This search concerns SnS2 (rutile). We want its volume per atom to come to 23.01 Å³, within 0.02 Å³, by choosing the biaxial strain in the plane normal to [001]. Each setting is calculated with PBEsol in the unnamed plane-wave code. Only a fixed set of settings is available. These are -1.76, -1.03, -0.71 and 0 %.

A first run at 0 % gives 23.26 Å³. The last result was too high. The next step follows from the fact that stretching a crystal usually gives it more volume. We therefore try -0.71 %. The run gives 23.08 Å³. The last two runs give a linear estimate of about -0.99 %. The nearest available setting is -1.03 %. There we get 23.01 Å³. The result agrees with 23.01 Å³ within the tolerance. The search ends after three runs.